### What pressure gives ScHf5 (P-62m) the density we are after

To find the pressure at which ScHf5 (P-62m) has a density of 11.50 g/cm³ (within 0.03 g/cm³), I did a series of PET-MAD-S 1.6 runs with UPET. The calculations can only be run at 0, 1, 2, 3 and 4 GPa.

A first calculation at 0 GPa came out at 11.42 g/cm³.

So far the value had come out too low. As pressure raises the density, the sensible next step was 1 GPa, and that run gave 11.56 g/cm³.

None of the available settings gets within the tolerance. The target of 11.50 g/cm³ sits between the results for 0 GPa and 1 GPa, adjacent settings, and the better of them is 1 GPa with 11.56 g/cm³. A linear interpolation suggests the target would be reached at about 0.6 GPa.